# SiO2 (rutile): setting the band gap by thickness of a film with (100) faces

For SiO2 (rutile), we search for the thickness of a film with (100) faces that gives a band gap of 4.580 eV, with a tolerance of 0.003 eV. The calculations use PBE in GPAW. Runs can only be done at the following settings: 6.3, 10.6, 14.8 and 19 Å.

At 19 Å, our first calculation gives 4.458 eV.

The first run, at the outermost setting, gave a value that is too low. With that, the search can only move in one direction. Next comes 14.8 Å, with a result of 4.579 eV.

This is within the tolerance of the target, so the search stops here.